Adjusting biaxial strain in the (100) plane to reach a target minimum direct gap in Ga3InAs4 (Cm)

Calculations at the rSCAN level in VASP are used here to find at which biaxial strain in the (100) plane the minimum direct gap of Ga3InAs4 (Cm) equals 0.392 eV, within 0.009 eV. The available settings are -0.8, 0, +0.8 and +1.6 %, and runs at settings in between are not possible.

At +1.6 %, the first result is 0.264 eV. Too low at the extreme setting means the remaining settings are all on one side. The next run uses +0.8 % and returns 0.333 eV. From the last two runs, a straight line puts the target at about +0.12 %. Closest to that is 0 %, with a result of 0.393 eV. The search is complete after three runs, since the value meets the tolerance.